Candidates among crystals that contain magnesium with a prescribed effective electron mass

Here the aim was an effective electron mass of 0.470 mₑ, within 0.010 mₑ, among 13 crystals that contain magnesium. Each candidate was calculated in turn at the LDA level in FLEUR MaX-R8.1. The crystal structures used here had previously been relaxed with PBEsol. The band gap of each candidate, known from earlier calculations, is listed in the following table.

| candidate | structure | band gap (eV) |
|---|---|---|
| MgO | rock salt | 4.62 |
| MgGeO3 | R32 | 2.95 |
| Mg3SbH3 | Pm-3m | 1.24 |
| MgZnO2 | R-3m | 2.61 |
| MgZnO2 | P3m1 | 1.74 |
| Na2MgZnAs2 | P-4m2 | 0.41 |
| Li2Mg2PN | R3m | 0.60 |
| BaMg2Sb2 | P-3m1 | 0.83 |
| MgZnCd2Te4 | P3m1 | 0.83 |
| Mg3Te2Se | P-6m2 | 0.42 |
| Mg2C | antifluorite | 0.76 |
| Mg3PH3 | Pm-3m | 2.07 |
| Cs2MgZnF6 | Fm-3m | 5.27 |

For crystals that contain magnesium, earlier results indicate that the effective electron mass is mostly larger where the band gap is larger. This served as a guide in the search. With Mg3Te2Se as the first candidate, the effective electron mass is 0.344 mₑ. Next, MgZnO2 (R-3m) was chosen for its larger band gap of 2.61 eV, since the previous value was too low. It yields 0.273 mₑ. The result for MgZnO2 (R-3m) moved away from the target, contrary to the rule of thumb, so the band gap is evidently not the only factor. The search continues. With the value below the target, we turned to Cs2MgZnF6, whose band gap is larger at 5.27 eV, giving 0.472 mₑ. The search among crystals stopped here, with the sought crystal identified after three runs.